The aim here is to find the share of Bi replaced by Y at which Bi2SeO2 (I4/mmm) has a lattice parameter a of 3.8706 Å, within 0.0040 Å. The lattice parameter a was calculated with SG4 in VASP. Runs could be performed only at 0, 25, 50, 75 and 100 %.

The first run, at 25 %, gives 3.8465 Å. This lies below the target. To learn in which direction the value changes, a second run was made at 75 %, giving 3.8064 Å. The value moved away from the target instead of toward it. A run on the other side, at 0 %, yields 3.8681 Å. The result falls within the tolerance, which completes the search after three runs.